The question is which of 11 crystals of space group Pmm2 has a volume per atom of 18.05 Å³, within 0.30 Å³. I calculated the volume per atom for one candidate at a time, with PBE+U in VASP 6.6.1.

For all candidates, the mean atomic mass is known beforehand:

```json
[
  {"candidate": "V4Co7CuO16", "mean atomic mass (u)": 33.4},
  {"candidate": "Mn3Fe9O16", "mean atomic mass (u)": 33.0},
  {"candidate": "Sr3Mn2SbO8", "mean atomic mass (u)": 44.5},
  {"candidate": "Sr3Cr2InO8", "mean atomic mass (u)": 43.5},
  {"candidate": "Sr2YNi3O7", "mean atomic mass (u)": 42.5},
  {"candidate": "Nd3GdFe3Si8", "mean atomic mass (u)": 65.5},
  {"candidate": "Gd4CoPb8", "mean atomic mass (u)": 180.4},
  {"candidate": "ZnFe8Ni3O16", "mean atomic mass (u)": 33.7},
  {"candidate": "ZrMn4Pb5O15", "mean atomic mass (u)": 63.5},
  {"candidate": "V3CdFe8O16", "mean atomic mass (u)": 34.6},
  {"candidate": "Zn3Fe8NiO16", "mean atomic mass (u)": 34.2}
]
```

Earlier results tell us something about crystals of space group Pmm2. When the mean atomic mass is higher, the volume per atom is mostly larger too. I relied on that.

The search began with Sr3Cr2InO8. That gives 13.34 Å³. Too low, so I picked Nd3GdFe3Si8, whose mean atomic mass is higher at 65.5 u. Its result is 18.12 Å³. That settles it, after two runs in total.